Which of the crystals that contain zirconium has the wanted formation energy

Which of 11 crystals that contain zirconium has a formation energy of -1.31 eV/atom, within 0.10 eV/atom? The formation energy is calculated for one candidate at a time, with r2SCAN in VASP.

Below is the volume per atom of each candidate, taken from earlier calculations.

| candidate | structure | volume per atom (Å³) |
|---|---|---|
| ZrHfV4 | Pmma | 16.4 |
| ZrSiS | P4/nmm | 17.1 |
| ZrSi3Ge2C2 | Amm2 | 16.5 |
| ZrTiSiGe | Pm | 16.8 |
| ZrHf | R-3m | 22.8 |
| Zr2TiVSi4 | Pmm2 | 16.3 |
| Sr2ZrHfO6 | P4/mmm | 14.1 |
| Zr4MoN5 | Immm | 11.7 |
| Li4ZrTiO6 | C2 | 9.3 |
| Zr5AgSn3 | P6_3/mcm | 21.8 |
| Zr5HfN6 | P-6m2 | 12.0 |

The choice is guided by earlier results. In crystals that contain zirconium, a larger volume per atom mostly comes with a higher formation energy.

First up: Zr5AgSn3, with a formation energy of -0.56 eV/atom.

Above target, so the search turns to a smaller volume per atom. ZrSiS has 17.1 Å³ and gives -1.36 eV/atom.

This is within the tolerance. It is the crystal we were looking for.